## TiNb (Cmmm): adjusting biaxial strain in the (010) plane to reach a chosen Fermi velocity

Using PBE in VASP, we look for the biaxial strain in the (010) plane at which the Fermi velocity of TiNb (Cmmm) comes to 3.372 ×10⁵ m/s, with a tolerance of 0.010 ×10⁵ m/s. Only the settings 0, +1, +2 and +3 % are open to us for calculations.

We begin with a run at 0 %, which gives 3.569 ×10⁵ m/s. I start at one end of the range, and the result is too high. This leaves settings on one side only. With +1 %, the value becomes 3.526 ×10⁵ m/s. We are moving the right way but have not yet reached the target, so we continue to +2 % and obtain 3.454 ×10⁵ m/s. We fit a straight line to the last two runs and find the target at roughly +3.1 %. Running at +3 %, the nearest available setting, gives 3.377 ×10⁵ m/s. Since the value is within the tolerance, the search ends.

Here are all the runs described above, listed from first to last:

```
strain (%)  mean Fermi velocity (×10⁵ m/s)
0                                    3.569
1                                    3.526
2                                    3.454
3                                    3.377
```